### Search among crystals of space group P3m1 for a target density

This search looked among 11 crystals of space group P3m1 for one with a density of 6.645 g/cm³, within 0.100 g/cm³, calculating one candidate after another with r2SCAN in the unnamed plane-wave code.

The candidates, with their mean atomic mass as already known:

```
candidate	mean atomic mass (u)
ZrZnN2	46
Ca2CdHgS4	65
Si2Ge	43
AlGaBi2	129
ZrTi3Re8	144
HgPbTeSe	154
Ga3As2P	65
Si2Ge3C	48
AlBN2	16
NaLiO2	15
AlIn3Sb4	107
```

For crystals of space group P3m1, a higher mean atomic mass had mostly gone with a higher density in earlier results, and this was used to decide which candidate to try.

1. The calculation for AlIn3Sb4, taken first, gave 5.288 g/cm³.
2. Being too low, the result pointed to a higher mean atomic mass. AlGaBi2 (129 u) was calculated next and gave 6.641 g/cm³.

This crystal met the target within the tolerance, so the search ended here.